## Search among crystals that contain sulfur for a specified elastic constant C11

We sought, among 12 crystals that contain sulfur, a crystal with an elastic constant C11 of 161.1 GPa, within 3.0 GPa. The elastic constant C11 was calculated for one candidate at a time with Stillinger-Weber in LAMMPS. The following table lists, for each candidate, the volume per atom established in earlier calculations.

```
candidate,structure,volume per atom (Å³)
Zn6Te3Se2S,P3m1,25.2
ZnCd5Se4S2,R3,25.8
Zn5TeS4,I-4m2,21.7
ZnS,R3m,19.7
Zn4CdTe2S3,R3m,24.2
Cd8Te4Se3S,P3m1,30.3
Hg7Se2S5,I-4m2,25.9
Hg2SeS,P3m1,26.6
Zn6TeSe3S2,P3m1,23.0
Zn4CdTeS4,R3m,22.6
ZnHg6S7,I-4m2,24.3
Zn3Hg2Se4S,R3m,24.3
```

The choice of the next candidate draws on earlier results for crystals that contain sulfur, in which a larger volume per atom was mostly accompanied by a lower elastic constant C11.

1. The first calculation, for Zn6Te3Se2S, yields an elastic constant C11 of 147.6 GPa.
2. This is too low, so a crystal with a smaller volume per atom was chosen next: Zn4CdTe2S3, with a volume per atom of 24.2 Å³. It gives 161.7 GPa.

The search thus ends with this crystal, whose value agrees with the target of 161.1 GPa within the tolerance.